Work function screening of films that contain tantalum

The task is to find which of 11 films that contain tantalum has a work function of 3.630 eV, within 0.060 eV. We calculate the work function one candidate at a time with r2SCAN in VASP. For each candidate, the mean nearest-neighbour distance is known from earlier calculations and appears in the following table.

| candidate | crystal structure | film | mean nearest-neighbour distance (Å) |
|---|---|---|---|
| TiTaC(11-20) | P3m1 | 6.1 Å | 2.0711 |
| TaC(110) | zinc blende | 17.0 Å | 2.0595 |
| Ta2NbIr(110) | Heusler | 6.8 Å | 2.7216 |
| TaWN2(11-20) | P-6m2 | 4.3 Å | 2.1010 |
| Ta2W2CN3(100) | Imm2 | 7.3 Å | 2.1224 |
| Ta2W2Mo3(110) | C2/m | 8.7 Å | 2.6441 |
| TaCo2(10-10) | P6_3/mmc | 12.2 Å | 2.4370 |
| TaNbP2(010) | Imm2 | 6.7 Å | 2.4446 |
| TiTaCN(11-20) | R3m | 4.6 Å | 2.0907 |
| Ta2CN(11-20) | P3m1 | 4.8 Å | 2.0194 |
| TaO2(110) | I4_1/amd | 4.3 Å | 1.9247 |

Within films that contain tantalum, a larger mean nearest-neighbour distance mostly means a larger work function, as earlier results show. This trend steers the selection.

First, TaO2(110) yields 3.216 eV. The value undershoots, so we select TaWN2(11-20), whose mean nearest-neighbour distance of 2.1010 Å is larger. This gives 4.033 eV. Fitting a straight line to the last two points gives a mean nearest-neighbour distance of roughly 2.0140 Å. Of the remaining crystals, Ta2CN(11-20) comes closest at 2.0194 Å. It yields 3.740 eV. The search ends without a match. The results so far and the search rule put the wanted crystal at a mean nearest-neighbour distance between 1.9247 Å and 2.0194 Å, but no untried candidate falls in that range. The closest result belongs to Ta2CN(11-20), at 3.740 eV.